**Picking a crystal from the point defects in crystals that contain tantalum by its defect formation energy**

Using PET-MAD-S 1.6 in UPET, I compute the defect formation energy of one candidate after another among 16 point defects in crystals that contain tantalum until one is at 1.9 eV to within 0.2 eV.

The maximum shift of a host atom for every candidate is known from previous runs. Here they are:

| candidate | crystal structure | defect | max. shift of a host atom (Å) |
|---|---|---|---|
| Ta3WN4 | P-6m2 | Ta-on-W antisite, cell of 32 atoms | 0.0 |
| Ta5NbC3N3 | Imm2 | N vacancy (next to 5 Ta), cell of 35 atoms | 0.1 |
| TaNbAl6 | Cmmm | Nb-on-Ta antisite, cell of 32 atoms | 0.0 |
| Ta8W | I4/mmm | Ta vacancy (14-fold site), cell of 26 atoms | 0.1 |
| Ti3TaSi4 | Pmmm | Ti-on-Ta antisite, cell of 32 atoms | 0.0 |
| TiTaNbO6 | C2/m | Ta-on-Ti antisite, cell of 36 atoms | 0.3 |
| TaSi2C3 | P3m1 | Si vacancy (site 2 of 4), cell of 47 atoms | 0.3 |
| Ti2TaNbRu4 | R-3m | Ru-on-Ta antisite, cell of 32 atoms | 0.2 |
| Ta6InSn | Pm-3 | Sn vacancy, cell of 31 atoms | 0.1 |
| TaWB2 | R-3m | C interstitial, cell of 29 atoms | 0.4 |
| TiTaSi4 | Amm2 | H interstitial, cell of 31 atoms | 0.2 |
| Ta3Ag | Pm-3n | Ta-on-Ag antisite, cell of 32 atoms | 0.0 |
| TaSi4C5 | P3m1 | Si interstitial, cell of 41 atoms | 0.3 |
| Ta6In5 | P6_3/mmc | In vacancy (next to 2 In and 6 Ta), cell of 43 atoms | 0.2 |
| Hf2Ta3C5 | C2/m | C vacancy (site 1 of 3), cell of 29 atoms | 0.1 |
| TiTaWN3 | P-6 | Ti-on-Ta antisite, cell of 36 atoms | 0.0 |

I go by a trend among point defects in crystals that contain tantalum: a larger maximum shift of a host atom usually comes with a higher defect formation energy. For the Ta-on-W antisite in Ta3WN4, the first candidate, the result is -2.7 eV. That falls short, so I went to a larger maximum shift of a host atom with the Ru-on-Ta antisite in Ti2TaNbRu4 (0.2 Å): 1.3 eV. Below target. Next candidate: the Ta-on-Ti antisite in TiTaNbO6, maximum shift of a host atom 0.3 Å, which is larger. It gives 1.1 eV. With the Ta-on-Ti antisite in TiTaNbO6 the result got further from the target, so the maximum shift of a host atom alone does not decide it. To bring the value up I chose the C interstitial in TaWB2, whose maximum shift of a host atom of 0.4 Å is larger. Its result is 2.0 eV. That matches 1.9 eV within tolerance, so I have my crystal.